The aim is to find, among 14 crystals with the wurtzite structure, a crystal whose minimum direct gap is 1.5 eV, to within 0.2 eV. Candidates are calculated one after the other using HSEsol in VASP 6.6.1. The crystal structures were relaxed with PBEsol before these calculations.

The mean atomic mass of each candidate is already known and listed below.

| candidate | mean atomic mass (u) |
|---|---|
| CdO | 64.2 |
| SnC | 65.4 |
| BP | 20.9 |
| AlSb | 74.4 |
| ZnSe | 72.2 |
| MgO | 20.2 |
| ZnTe | 96.5 |
| SiC | 20.0 |
| GaN | 41.9 |
| SiSn | 73.4 |
| AgI | 117.4 |
| MgSe | 51.6 |
| ZnO | 40.7 |
| BN | 12.4 |

In earlier results for crystals with the wurtzite structure, the ones with a higher mean atomic mass mostly had a smaller minimum direct gap. This serves as a guide for the search.

Starting with SiC, the calculation gives 5.0 eV. That is above the target. Next comes SnC, with a higher mean atomic mass of 65.4 u, and it gives 1.8 eV. Drawing a straight line through the two latest results, the target should lie near a mean atomic mass of 69.7 u. The closest remaining candidate is ZnSe (72.2 u), which yields 2.4 eV. ZnSe breaks the rule of thumb, moving away from the target. So the mean atomic mass is only a rough guide, and the search goes on from here. Since the result is above the target, a crystal with a higher mean atomic mass comes next. AlSb, at 74.4 u, gives 1.6 eV. This is the crystal that was being looked for, so the search ends here.